**Finding the right strain along [1-100] under uniaxial stress for a chosen volume per atom in WMoS4 (P-6m2)**

We look for the strain along [1-100] under uniaxial stress that gives WMoS4 (P-6m2) a volume per atom of 17.22 Å³, within 0.02 Å³. Each run is a PBE+D3(BJ) calculation in VASP. Runs were possible at a fixed set of settings only. These were -2, -1, 0, +1 and +2 %.

We start at +1 %. The result is 17.45 Å³.

It is known that stretching a crystal usually gives it more volume. With the value too high, the search turns to -1 %. The result there is 17.23 Å³.

The target is reached, and the search ends after two runs.